## Strain along [111] under uniaxial stress required for a chosen uniaxial stress in InP (zinc blende)

We looked for the strain along [111] under uniaxial stress that brings the uniaxial stress of InP (zinc blende) to 2.2 GPa (tolerance 0.2 GPa), calculating with PBEsol in Quantum ESPRESSO. The settings open to us are limited to -2, -1, +1 and +2 %.

The first run, at −1 %, gives −1.1 GPa. Because more stretching needs more tensile stress, a result that is too low calls for a move towards +2 %. That run gives 2.1 GPa. That falls within the tolerance, which ends the search after two runs.